Which of 9 crystals of space group P-43m has a density of 3.34 g/cm³, within 0.10 g/cm³, is determined by calculating the density for one candidate at a time with r2SCAN in VASP.

Each candidate is listed below with its known mean atomic mass.

```
candidate  mean atomic mass (u)
Si3C5                      18.0
Mg3Sb2As4                  68.5
InB3As4                    55.9
Cu3AsSe4                   72.7
Nb2Cd3As4                  91.4
Nb2Cd3Sb4                 112.2
Nb2Cd3Bi4                 151.0
AlCuF4                     27.8
Ga4As3N                    64.7
```

Among crystals of space group P-43m, a higher mean atomic mass has mostly gone with a higher density in earlier results. The choice of candidate is guided by this.

1. The density of Cu3AsSe4, taken first, comes out as 5.62 g/cm³.
2. A lower mean atomic mass is sought because the last value is too high. The candidate Si3C5 (18.0 u) is taken and gives 3.27 g/cm³.

The target of 3.34 g/cm³ is met, so this is the crystal that was looked for.